The question is simple: for which share of Ga replaced by Al does the volume per atom of Ga2AsP (P2_1/m) come to 22.272 Å³, within a margin of 0.030 Å³? Calculations with HSE06 in the unnamed plane-wave code supply the answer. The choice is limited, as the calculations can be carried out only at 0, 25, 62.5, 75 and 100 %.

The first run, at 100 %, gives 22.430 Å³.

The search began at an extreme setting, and the result came out too high. That leaves settings on one side only. Trying 75 % next gives 22.281 Å³. The result is within the tolerance, so the search finishes after two runs.